The goal is a volume per atom of 16.803 Å³ for ReMoS4 (C2/m), within 0.020 Å³, by adjusting the strain along [001] under uniaxial stress. The runs below were done with PBE+D3(BJ) in VASP. Only the following settings can be run: -2, -1, 0, +1 and +2 %.

Starting at 0 %, the calculation gives 17.022 Å³. The value so far is too high. Since stretching a crystal usually gives it more volume, the next setting to try is -1 %, which gives 16.912 Å³.

From a straight line through the two most recent results, the target should be at about -2.0 %. The run at -2 %, as close as possible to that, gives 16.803 Å³. That is within tolerance of the target, so the search stops here.

The full list of runs, in the order they were carried out, is below.

| strain (%) | volume per atom (Å³) |
|---|---|
| 0 | 17.022 |
| -1 | 16.912 |
| -2 | 16.803 |